# Searching films that contain gold for a target minimum direct gap

This exercise looks for a minimum direct gap of 1.99 eV, within 0.05 eV, among 11 films that contain gold. Candidates are run one after the other with PBE in the unnamed plane-wave code.

Known values of the mean nearest-neighbour distance from earlier calculations are given for all candidates in the table below.

| candidate | crystal structure | film | mean nearest-neighbour distance (Å) |
|---|---|---|---|
| AuPS4(100) | I-4 | 9.8 Å | 2.118 |
| CsAuBr3(100) | I4/mmm | 11.9 Å | 2.755 |
| CsAu(110) | CsCl type | 6.2 Å | 3.646 |
| CoAuSe2C2(010) | Pc | 5.6 Å | 1.940 |
| K6Au6Ge3Se8S4(010) | – | 10 Å, S at the surface | 2.568 |
| Au4N3F3(100) | C2 | 9.0 Å | 1.984 |
| K2Au2GeSe4(010) | Fddd | 10.5 Å | 2.621 |
| RbAu(110) | CsCl type | 17.8 Å | 3.590 |
| BaAu2PbO4(010) | C2/m | 3.8 Å | 2.086 |
| K6Au6Ge3Te4Se8(010) | – | 10 Å, Te at the surface | 2.657 |
| AuGe2SbTe5(11-20) | P3m1 | 8.6 Å | 2.728 |

Earlier results for films that contain gold suggest a rule. Those with a larger mean nearest-neighbour distance mostly show a larger minimum direct gap, and this steers the choice.

We start with BaAu2PbO4(010) and obtain a minimum direct gap of 0.58 eV.

The value is too low. RbAu(110), with a larger mean nearest-neighbour distance of 3.590 Å, comes next and gives 0.74 eV.

This is too low, so the next candidate has a larger mean nearest-neighbour distance: CsAu(110), with 3.646 Å. It gives 1.96 eV.

This crystal is the one that was looked for, and the search ends.